Which of these 14 crystals that contain selenium has a density of 3.734 g/cm³, within 0.100 g/cm³? I calculated the density with PET-MAD-S 1.6+D3(BJ) in UPET, one candidate at a time.

I had the mean atomic mass for every candidate beforehand. Here it is:

```
candidate    structure  mean atomic mass (u)
Mo2SeS3           P2/m                    61
GaTlTeSe         P-6m2                   120
Zn2InCuSe4       I-42m                    78
Zn2TeSe           P3m1                    84
In3TeSeS            Cm                    97
InSbTe2Se          R3m                   114
Bi4Te3Se2S          Pm                   141
In2Cu2SeS3          C2                    66
Al2CuAgSe4         I-4                    68
MgBeSe2           P3m1                    48
Al2Se2BrCl        Pmm2                    55
Ga3Se2S             Cm                    67
Hg2TeSe          P-4m2                   152
Sb4TeSeS2I4         Pm                   105
```

Earlier results for crystals that contain selenium show that those with a higher mean atomic mass mostly have a higher density. I used this to guide the choice.

The first candidate is Al2Se2BrCl, and its density comes out as 4.021 g/cm³.

Too high. I moved to MgBeSe2, whose mean atomic mass is lower at 48 u, and got 3.739 g/cm³.

This crystal fits the target within the tolerance, and I stopped the search after two runs.